Target uniaxial stress of Ti4NbN5 (C2/m): determination of the strain along [100] under uniaxial stress

At which strain along [100] under uniaxial stress does the uniaxial stress of Ti4NbN5 (C2/m) reach −3.70 GPa, within 0.70 GPa? Calculations with PBE in VASP answer this. Calculations are available only at -2, -1, +1 and +2 %.

The first run, at −2 %, gives −7.59 GPa.

The value so far is too low. Since more stretching needs more tensile stress, the next setting is −1 %, which gives −3.75 GPa. This meets the target within the tolerance, and no further runs are needed.